Target: a minimum direct gap of 2.82 eV ± 0.01 eV for KH (rock salt). Setting varied: pressure. Method: LDA in VASP. Runs are available only at 0, 1.5, 3 and 6 GPa.

At 0 GPa, the starting point, the result is 3.03 eV. A run at one limit of the range gave a value that is too high. The search can only move inward from there. Next comes 3 GPa, with a result of 2.93 eV. The last two results, joined by a straight line, point to about 6.3 GPa. We run the nearest available setting, 6 GPa, and obtain 2.82 eV. The value falls inside the tolerance, and the search ends here.